Screening of crystals of space group P-3m1 for a set Debye temperature

Here, 13 crystals of space group P-3m1 are candidates, and the task is to find one whose Debye temperature is 247.28 K, within 10.00 K. Debye temperature is calculated for each in turn with PET-OMAD-S in UPET 0.3.1. From earlier calculations, the mean nearest-neighbour distance is known for every candidate:

| candidate | mean nearest-neighbour distance (Å) |
|---|---|
| Ta2Nb4C3 | 2.1797 |
| Sn3TeSe2 | 3.0061 |
| Sc2AlNi3 | 2.5804 |
| V4AsPC2 | 2.1500 |
| Cs3BrCl2 | 3.5353 |
| SrCd2As2 | 2.7954 |
| W5Mo4 | 2.7194 |
| Y3MgTl2 | 3.1448 |
| LiCu2AgTe2 | 2.6460 |
| Pb3TeSe2 | 3.0840 |
| Y2O3 | 2.2571 |
| Y3Mg2Sn | 3.1541 |
| Bi2SO2 | 2.4471 |

Guiding the choice here is a trend from earlier results for crystals of space group P-3m1, in which a larger mean nearest-neighbour distance mostly comes with a lower Debye temperature.

1. Starting with Y3MgTl2, the Debye temperature comes out as 209.11 K.
2. Too low. Next comes Sn3TeSe2, whose mean nearest-neighbour distance is smaller at 3.0061 Å, and it gives 208.20 K.
3. With Sn3TeSe2, the result moved away from the target, against expectation from mean nearest-neighbour distance. Other factors play a part, and the search goes on. Since the result is too low, SrCd2As2 is chosen for its smaller mean nearest-neighbour distance (2.7954 Å). It gives 244.06 K.

With the target of 247.28 K met within the tolerance, this crystal is the one that was looked for.